Among 11 crystals of space group P3m1 that contain sulfur, the question is which has an elastic constant C33 of 96.4 GPa, within 2.0 GPa. To answer it, candidates are calculated in turn with PET-OMat-S in UPET. Earlier calculations give the mean nearest-neighbour distance for every candidate, as listed below.

```
candidate    mean nearest-neighbour distance (Å)
Zn4Hg2SeS5                                2.4148
Hg6Se5S                                   2.6847
Zn3HgTe3S                                 2.5927
Hg3SeS2                                   2.6135
AgGaS2                                    2.4689
Ga2CS                                     2.0885
Zn3Cd5SeS7                                2.4760
Hg3TeS2                                   2.6320
Cd4Se3S                                   2.6416
Cd2Hg6Se3S5                               2.6178
MgHg5S6                                   2.5643
```

Within crystals of space group P3m1 that contain sulfur, the elastic constant C33 has mostly been lower where the mean nearest-neighbour distance is larger, according to earlier results. This rule, limited to crystals of space group P3m1 that contain sulfur, steers the choice of candidates. The search starts with Cd2Hg6Se3S5, which gives 79.3 GPa. That is too low, so the next candidate has a smaller mean nearest-neighbour distance: Zn3Cd5SeS7, with 2.4760 Å. It gives 105.5 GPa. A linear estimate through the last two results gives a mean nearest-neighbour distance of about 2.5253 Å. Next is MgHg5S6, with 2.5643 Å, the closest among the remaining candidates. The result is 82.4 GPa. No crystal was found. Taken together, the computed values and the search rule indicate that the wanted mean nearest-neighbour distance lies between 2.4760 Å and 2.5643 Å. None of the candidates not yet computed falls there. Of the crystals computed, Zn3Cd5SeS7 came closest, with 105.5 GPa.